Density across crystals that contain lithium: search for a target value

Candidates come from a set of 13 crystals that contain lithium, and PBEsol calculations in VASP 6.6.1 give the density of each in turn until one reaches 2.8 g/cm³, within 0.2 g/cm³.

The following table gives the mean atomic mass of the candidates, known before the search.

| candidate | mean atomic mass (u) |
|---|---|
| BaLi4La (F-43m) | 51 |
| Li2TiO3 (C2/c) | 18 |
| LiLaCu4Ge4 (P4mm) | 69 |
| Li4Al3GaO8 (P1) | 19 |
| Li2CdSnS4 (I-42m) | 47 |
| Li2Al2SiGe (P-4m2) | 28 |
| SrLi2Ta2O7 (I4/mmm) | 48 |
| Li2TaNbO6 (Pmm2) | 38 |
| Rb3NaLi4O4 (Pm) | 31 |
| Li2FeSe3 (Cmc2_1) | 51 |
| Li4Hf2TaV (Pmm2) | 77 |
| LiGa2CuS4 (Aem2) | 42 |
| Li4YSbO6 (C2) | 28 |

Earlier results for crystals that contain lithium show that those with a higher mean atomic mass mostly have a higher density. This guides the choice of the next candidate.

We start with Li2CdSnS4, which gives 3.5 g/cm³. The result lies above the target. We move to a lower mean atomic mass and take LiGa2CuS4 (42 u), which yields 3.7 g/cm³. With LiGa2CuS4, the result moves the wrong way despite the rule of thumb. Other factors besides the mean atomic mass matter, and the search goes on. To bring the result down toward the target, we choose a lower mean atomic mass: Li2Al2SiGe with 28 u, giving 2.7 g/cm³. This crystal is the one the search looks for, so the search ends here.